# Tuning the effective electron mass of LuYO3 (P3m1) by biaxial strain in the (0001) plane

LuYO3 (P3m1): which biaxial strain in the (0001) plane gives an effective electron mass of 0.453 mₑ, to within 0.005 mₑ? Calculations with PBE in CP2K 2026.2 should answer this. We are restricted to -3, -1.5, 0, +1.5 and +3 %. Any other setting cannot be run.

At 0 % the result is 0.463 mₑ. Result above target, direction not yet known. A further run at +3 % gives 0.416 mₑ. Since 0 % and +3 % bracket the target, tried +1.5 %, which lies between them. It gives 0.439 mₑ. Neither 0 % nor +1.5 % is within tolerance, though the target (0.453 mₑ) lies between their results and the two are neighbouring settings. The closer of the two is 0 %, with 0.463 mₑ. By straight-line interpolation the target would be reached near +0.6 %.

The table below gives every run, in the order carried out.

\begin{tabular}{lr}
\hline
strain (\%) & electron mass (mₑ) \\
\hline
0 & 0.463 \\
3 & 0.416 \\
1.5 & 0.439 \\
\hline
\end{tabular}